Calculations with PBEsol in VASP were used to find the share of In replaced by Al at which ScIn3O6 (R3) attains a lattice parameter c of 13.260 Å, within 0.010 Å. Runs are restricted to the settings 0, 33.3, 66.7 and 100 %.

At 100 %, the first calculation yielded 13.223 Å. With the first run placed at the end of the range and its value found to be too low, the settings on one side were excluded. The calculation at 33.3 % followed and gave 14.006 Å. Since the target falls between the values obtained at 33.3 % and 100 %, the next run was placed at 66.7 %, giving 13.253 Å. This meets the target of 13.260 Å: at 66.7 %, 13.253 Å is obtained. The search required three runs. Interpolation between the runs places exactly 13.260 Å at about 66.4 %.

A complete list of the runs, arranged in order of execution, is given in the following table.

```
share replaced (%)   c (Å)
100                 13.223
33.3                14.006
66.7                13.253
```